# Finding a wanted density among crystals of space group P4/mmm

Target: a density of 5.998 g/cm³, within 0.300 g/cm³. Candidates: 15 crystals of space group P4/mmm. Each is calculated with PBE in CP2K 2026.2, one at a time. The candidates and their known mean atomic mass are listed here.

```
candidate  mean atomic mass (u)
Ni3IrSi8                   49.4
PdRu                      103.7
Mg6Zn2CN                   30.3
Ba2VSnO6                   54.0
Al7Sn                      38.4
BaSrZr2O6                  50.3
CeHfO4                     63.8
Ni3PtSi4                   60.4
CuRu                       82.3
CaZrAl2O6                  28.1
BaSrW2O6                   68.9
LaSnPb2                   168.0
CsWN2F                     72.8
Sr2ZrNbO6                  45.5
TiVC2                      30.7
```

In earlier results for crystals of space group P4/mmm, mean atomic mass and density mostly rise together. We pick candidates with this in mind.

We start with Ba2VSnO6, which gives 6.466 g/cm³.

The value is above the target, so we pick a lower mean atomic mass. Ni3IrSi8 has 49.4 u and gives 5.925 g/cm³.

This meets the target of 5.998 g/cm³. The search ends here.